We want to find the share of Se replaced by S at which ThSeO (P4/nmm) has an electronic permittivity of 6.90, give or take 0.03. To get there we run r2SCAN calculations in the unnamed code. Keep in mind that runs are possible only at 25, 50, 75 and 100 %, and at no other setting.

A first run at 50 % gives 7.09. The value is above the target, and one point doesn't show us the direction. A second run at 25 % gives 7.30. From the last two runs, a linear estimate says about 73 %. We go to 75 %, as close as we can get, and the result is 6.90. This is close enough to 6.90, and we can stop after three runs.